## A crystal with a set formation energy among crystals that contain hafnium

Looking among 9 crystals that contain hafnium for a formation energy of −1.448 eV/atom within 0.100 eV/atom. Formation energy is calculated for one candidate at a time, with PBEsol in GPAW 26.7.0.

Mean atomic mass, already known, for each candidate:

| candidate | mean atomic mass (u) |
|---|---|
| HfTiGe2O6 (Fm-3m) | 47 |
| Hf2TiNbO8 (Cm) | 52 |
| ZrHf3O8 (P1) | 63 |
| ZrHfCN (I-4m2) | 74 |
| HfRe2 (P6_3/mmc) | 184 |
| HfZn (CsCl type) | 122 |
| HfTi2CN2 (I4/mmm) | 52 |
| Zr3Hf5N8 (Cm) | 80 |
| HfCo2 (cubic Laves) | 99 |

The choice is guided by earlier results for crystals that contain hafnium: where the mean atomic mass is higher, the formation energy is mostly higher.

Start with HfRe2. Its formation energy is −0.372 eV/atom. This is too high, so a crystal with a lower mean atomic mass is taken next: HfZn, whose mean atomic mass is 122 u. It gives −0.219 eV/atom. Contrary to the guide, HfZn is further off. Mean atomic mass alone does not set the result. Continuing. To bring the result down, ZrHfCN was tried, having a lower mean atomic mass of 74 u. It gives −1.510 eV/atom. This crystal lies within tolerance of the target, and the search is complete.